The task is to find, among 14 sheets that contain zirconium, one with a band gap of 0.36 eV (within 0.04 eV). Candidates are calculated one by one using rev-vdW-DF2 in Quantum ESPRESSO. Earlier calculations give the mean nearest-neighbour distance for each candidate:

| candidate | form | mean nearest-neighbour distance (Å) |
|---|---|---|
| ZrHfS4 | single layer | 2.55 |
| ZrSn2Se6 | single layer | 2.71 |
| ZrHf4S10 | 2 layers | 2.55 |
| ZrSeS2 | single layer | 2.41 |
| ZrHfSe3S | 3 layers | 2.62 |
| Zr3Te2Se4 | single layer | 2.74 |
| ZrHf2Se5S | 2 layers | 2.63 |
| ZrSnF6 | single layer | 2.08 |
| ZrHfTe2Se2 | 2 layers | 2.75 |
| ZrSnS4 | single layer | 2.57 |
| ZrSe2 | 2 layers | 2.69 |
| Zr2TiWSe8 | 2 layers | 2.59 |
| ZrSn3S8 | 2 layers | 2.58 |
| ZrHf3Se8 | single layer | 2.68 |

We can use a trend seen before in sheets that contain zirconium: a larger mean nearest-neighbour distance mostly comes with a smaller band gap. It points to the next candidate.

First up is ZrSnF6, with a band gap of 4.88 eV. Since the result is too high, we turn to ZrSn2Se6, which has a larger mean nearest-neighbour distance (2.71 Å). It gives 0.22 eV. By a linear estimate, the target needs a mean nearest-neighbour distance of about 2.69 Å. Among the remaining crystals, ZrSe2 is closest at 2.69 Å. Its result is 0.34 eV. This is the one. No further candidates are needed.